A search of crystals that contain oxygen for a target band gap

In this example we ask which of 11 crystals that contain oxygen has a band gap of 6.577 eV, within 0.100 eV. The band gap is calculated for one candidate at a time, using evGW@r2SCAN in VASP. The crystal structures used here had previously been relaxed with PBEsol. Before we begin, we collect the known values of mean atomic mass for all candidates in a table.

```
candidate  structure  mean atomic mass (u)
Li3PO4        Pmn2_1                    14
ScNbO4          Cmmm                    34
Al2Ag2S3O         C2                    48
Sc2TaNbO8       Immm                    41
NaLiO2          Cmcm                    15
ScCrO3           R3c                    29
ScTaO4          Cmmm                    48
Ba2ZrSnO6     P4/mmm                    58
LiO         P6_3/mmc                    11
Y2O3           P-3m1                    45
ZrSnPb2O6       Pmm2                    72
```

For crystals that contain oxygen, earlier results suggest a simple rule: where the mean atomic mass is higher, the band gap is mostly smaller. We let this rule guide the search.

For the first run we choose Al2Ag2S3O, and obtain 3.707 eV.

The result falls short of the target. Following the rule of thumb, we move to a lower mean atomic mass and calculate NaLiO2, whose mean atomic mass is 15 u. The result is 6.499 eV.

This crystal meets the target within the tolerance, which concludes the search.